For PbSb2O6 (P-31m), the pressure is varied until the calculated mean nearest-neighbour distance equals 2.063 Å within 0.001 Å. All runs use PBEsol in GPAW. Calculations are available only at the settings 0, 2.5, 5 and 7.5 GPa.

The search begins at 7.5 GPa, where the result is 2.037 Å. The value so far is too low. Since pressure usually brings the atoms closer together, the next run used 2.5 GPa, which gave 2.053 Å. A straight line through the last two runs reaches the target at about −0.6 GPa. The nearest available setting is 0 GPa, which gives 2.063 Å. This meets the target of 2.063 Å within the tolerance, and the search concludes after three runs.